# Tuning the volume per atom of Ba2ScNbO6 (P4/mmm) by biaxial strain in the (001) plane

To find the biaxial strain in the (001) plane that brings the volume per atom of Ba2ScNbO6 (P4/mmm) to 14.850 Å³ (within 0.050 Å³), a series of PBEsol calculations was run in VASP 6.6.1. Runs are available only at 0, +1.5, +3 and +4.5 %.

Run 1 was made at 0 % and gave 13.899 Å³.

The value so far is too low. Since stretching a crystal usually gives it more volume, the next run moves to +3 %, which gives 14.500 Å³.

The next setting comes from a straight line through the last two runs, which hits the target at roughly +4.7 %. Nearest available is +4.5 %, with 14.818 Å³.

Since this is within tolerance, the search ends after three runs.